The question addressed here is which of 10 films with (11-20) faces has a surface energy of 0.393 J/m², within 0.040 J/m². The surface energy is calculated with PBEsol in Quantum ESPRESSO 7.5, one candidate at a time. The following table lists the mean nearest-neighbour distance of the candidates, taken from earlier calculations.

```
candidate          crystal structure    film  mean nearest-neighbour distance (Å)
SnPb4TeSe4(11-20)                R3m   4.3 Å                               2.8081
Ag2F(11-20)                CdI2 type   5.9 Å                               2.4106
ZnHgSe2(11-20)                  P3m1   6.2 Å                               2.4510
Na3YCl6(11-20)                   R-3  14.1 Å                               2.6268
B5Sb2AsP2(11-20)                 R3m   3.4 Å                               1.9491
CdNiHg2Pb2(11-20)               R-3m   4.6 Å                               2.6396
Nb4C3(11-20)                    R-3m   7.8 Å                               2.0950
Si2GeC(11-20)                    R3m   5.1 Å                               2.0604
KHgSb(11-20)                P6_3/mmc   7.2 Å                               2.9558
MgZn2O3(11-20)                  P3m1   9.7 Å                               1.9237
```

Within films with (11-20) faces, earlier results show a lower surface energy mostly accompanying a larger mean nearest-neighbour distance, which guides the selection. For B5Sb2AsP2(11-20), the first candidate, the calculated surface energy is 1.025 J/m². As the value exceeds the target, the next candidate is chosen with a larger mean nearest-neighbour distance. This is Nb4C3(11-20) (2.0950 Å), which yields 3.497 J/m². Contrary to expectation from the rule of thumb, the result for Nb4C3(11-20) moved away from the target. The mean nearest-neighbour distance is thus only a partial guide, and the search goes on. Since the value is too high, a candidate with a larger mean nearest-neighbour distance follows, namely KHgSb(11-20) with 2.9558 Å. The calculation gives 0.379 J/m². The result matches the target of 0.393 J/m², so this is the crystal that was looked for.